This search asks at which share of B replaced by Al the volume per atom of BN (zinc blende) reaches 8.593 Å³, within 0.200 Å³. PBE+D3(BJ) calculations in SIESTA answer it. A run is possible at 0, 25, 50, 75 and 100 %, and at no setting in between or beyond.

A first run at 0 % returns 5.924 Å³. The search opens at the extreme setting, and the result falls short of the target. Settings on one side are all that is left, and the next run, at 50 %, yields 8.077 Å³. That step points the right way but falls short, so we go further, to 100 %, which yields 10.490 Å³. The runs at 50 % and 100 % enclose the target. A run at 75 %, between the two, yields 9.245 Å³. The search ends without a match. The target of 8.593 Å³ lies between the results for the neighbouring settings 50 % and 75 %, yet both miss the tolerance. Of the two, 50 % comes closest with 8.077 Å³. Linear interpolation puts the target at roughly 61 %.

The following table records all runs from this section in the order they ran.

```
share replaced (%),volume per atom (Å³)
0,5.924
50,8.077
100,10.490
75,9.245
```